This memo covers a search through 12 crystals that contain lithium for an elastic constant C13 of 22.62 GPa, with a tolerance of 2.00 GPa. I run PBEsol calculations in the unnamed plane-wave code on one candidate at a time.

From earlier calculations I already have the formation energy of every candidate. They are listed here.

```
candidate     structure  formation energy (eV/atom)
Li2HgPbTe4        I-42m                     -0.3715
LiAlTe2           I-42d                     -0.6681
LiCuS          P4_2/mmc                     -0.7340
Li4TaV2BiO12         R3                     -2.1444
Li2TiWO6           P4/m                     -2.4358
LiYS2             I-42d                     -1.6576
Li2WPbO6           P4/m                     -1.6559
Li2HCl             R-3m                     -1.0744
Li5HfAs2N        P4/mmm                     -0.7816
BaLi5            P6/mmm                      0.0204
CaLiGa            P-6m2                     -0.2587
Li5Zr2             R-3m                      0.3900
```

Earlier results for crystals that contain lithium show that those with a higher formation energy mostly have a lower elastic constant C13. This relation guides the choice among the candidates. I began with Li2WPbO6. Its elastic constant C13 comes out as 53.72 GPa. Since the result is above the target, I picked a crystal with a higher formation energy: Li2HgPbTe4, at -0.3715 eV/atom. It gives 21.58 GPa. This crystal meets the criterion, so I stopped after two runs.